## Steering the band gap of GaAl3N4 (Cm) with the biaxial strain in the (001) plane

This search looks for the biaxial strain in the (001) plane that gives GaAl3N4 (Cm) a band gap of 3.75 eV, within 0.03 eV. Each run is a calculation with LDA in SIESTA. The crystal structures were relaxed beforehand with PBEsol. Runs were possible at a fixed set of values, namely -1.2, 0, +1.2 and +2.4 %.

A first run at 0 % returns 3.66 eV. Too low, then. One point alone does not reveal the direction, so the next run is at +1.2 %. It returns 3.48 eV. That step moved away from the target. The next run goes to the other side, at -1.2 %. The result is 3.76 eV. This meets the target closely enough, and the search ends. An exact 3.75 eV would lie at about -1.08 %, if we interpolate between the runs.

Here are all the runs, in the order they were carried out.

| strain (%) | band gap (eV) |
|---|---|
| 0 | 3.66 |
| 1.2 | 3.48 |
| -1.2 | 3.76 |